## AlAgS2 (P3m1): biaxial strain in the (10-10) plane required for a specified maximum zone-centre phonon frequency without LO shift

The task is to find the biaxial strain in the (10-10) plane at which the maximum zone-centre phonon frequency without LO shift of AlAgS2 (P3m1) reaches 450.07 cm⁻¹, within 0.50 cm⁻¹. Each run is an r2SCAN calculation in the unnamed plane-wave code. The workflow accepts -1, -0.5, 0, +0.5 and +1 % as settings and no others.

At +1 %, the first run yields 440.35 cm⁻¹. With the first run at an end of the range and its value too low, only one direction is left to explore. The workflow continues with +0.5 %: 442.48 cm⁻¹.

The linear estimate from the last two runs is about -1.28 %. The run at -1 %, the closest available setting, gives 449.82 cm⁻¹. The target of 450.07 cm⁻¹ is met within the tolerance after three runs.